Among 12 elemental crystals, one with a maximum zone-centre phonon frequency without LO shift of 1338.0 cm⁻¹, within 40.0 cm⁻¹, is sought. The maximum zone-centre phonon frequency without LO shift is calculated for one candidate at a time at the r2SCAN level with VASP 6.6.1.

The volume per atom of each candidate, as known from earlier calculations, is listed in the following table.

| candidate | structure | volume per atom (Å³) |
|---|---|---|
| Sn | diamond | 35.4 |
| Rh | R-3m | 13.8 |
| Ir | R-3m | 14.3 |
| C | Ia-3 | 5.6 |
| Rh | P6_3/mmc | 13.8 |
| Ta | hcp | 18.5 |
| Si | I4_1/amd | 15.2 |
| B | R-3m | 7.2 |
| Ti | P6/mmm | 17.1 |
| Ti | hcp | 17.3 |
| Pb | diamond | 41.9 |
| Co | hcp | 10.6 |

The choice of candidates is guided by earlier results for elemental crystals, in which those with a larger volume per atom mostly show a lower maximum zone-centre phonon frequency without LO shift.

The first candidate, Ta, yields a maximum zone-centre phonon frequency without LO shift of 191.7 cm⁻¹. A smaller volume per atom is sought next because the value is too low, and C, with a volume per atom of 5.6 Å³, gives 1359.8 cm⁻¹. This crystal is therefore the one sought, and the search was ended after two runs.